**A crystal with a target formation energy from a set of crystals that contain strontium**

Among 14 crystals that contain strontium, we search for one with a formation energy of −3.0042 eV/atom, within 0.1000 eV/atom. Candidates are calculated one at a time with PBE in GPAW. For all candidates, the mean atomic mass is known beforehand:

```
candidate   structure  mean atomic mass (u)
SrSc2TiO6         R32                    32
Sr4Bi2O        I4/mmm                   112
Sr2TiBiSe6     P4/mmm                    91
BaSrCd4As4       C2/m                    97
Sr2GaIn2Pb       P3m1                   114
SrLaAlO4         I4mm                    45
Sr2H3I          P-3m1                    51
Sr5P3O12          P-1                    36
Sr2HfTiO6      P4/mcc                    50
SrSiN2         P4/nmm                    36
Sr2ZrNbO6      P4/mmm                    46
Sr2HfSnO6       Fm-3m                    57
SrCaTaVO6        Pmmm                    46
Sr2TaVO6       P4/mmm                    50
```

For crystals that contain strontium, earlier results show mean atomic masses and formation energies rising together in most cases, and the choice of candidates follows this.

The first candidate is Sr2TiBiSe6, with a formation energy of −0.8909 eV/atom.

This is too high, so a crystal with a lower mean atomic mass is next: Sr5P3O12, at 36 u. It gives −2.2465 eV/atom.

The value is above the target. A candidate with a lower mean atomic mass, SrSc2TiO6 at 32 u, gives −3.0717 eV/atom.

The result meets the target of −3.0042 eV/atom within tolerance, and the search ends with this crystal after three runs.